### Ta3VO8 (P2/m): the biaxial strain in the (001) plane required for a given volume per atom

The question was at which biaxial strain in the (001) plane the volume per atom of Ta3VO8 (P2/m) reaches 12.227 Å³, within 0.004 Å³. It was answered by calculations with CHGNet 0.3.0 in the chgnet package. Runs can only be carried out at the following settings: -2, -1, 0, +1 and +2 %.

The first run, at 0 %, gave 12.196 Å³. Because the result so far was too low and stretching a crystal usually gives it more volume, +1 % was chosen next. It gave 12.225 Å³. This lies within the tolerance, and the search was stopped after two runs.